### Candidates among crystals of four elements for a set formation energy

PBEsol calculations in VASP are run on 14 crystals of four elements, one at a time, until one shows a formation energy of −2.0630 eV/atom within 0.1000 eV/atom.

From earlier calculations, the candidates have the following mean nearest-neighbour distances:

```
candidate,structure,mean nearest-neighbour distance (Å)
Ba2FeSnO6,P4/mmm,2.127
MgTaVO6,Cm,1.818
MnNi2Pt3Ru2,Cmmm,2.613
ZnHg2Te2S,P3m1,2.572
YSc2GaN4,P2/m,2.215
InSbOF5,C2/m,1.982
Ta3NbRu4Sb4,P-43m,2.650
BaHfCoO4,I4mm,2.048
Cs4NiAs2Cl12,R-3m,2.596
MgZn4Hg3S8,Pm,2.377
Ba2TaVO6,P4/mmm,2.150
MgZnCd4S6,P3m1,2.454
Mg3CdSe2S2,Pm,2.496
ZrTi3S6O2,Amm2,2.161
```

Earlier calculations on crystals of four elements show mean nearest-neighbour distances and formation energies rising mostly together: a larger mean nearest-neighbour distance tends to come with a higher formation energy. The search relies on this. MnNi2Pt3Ru2 is calculated first and gives 0.0245 eV/atom. To bring the value down, the next choice has a smaller mean nearest-neighbour distance: BaHfCoO4, with 2.048 Å, giving −2.4289 eV/atom. A straight line through the last two results puts the target at a mean nearest-neighbour distance of about 2.132 Å. Of the remaining candidates, Ba2FeSnO6 comes nearest (2.127 Å) and gives −2.1313 eV/atom. The result meets the target, so this crystal ends the search.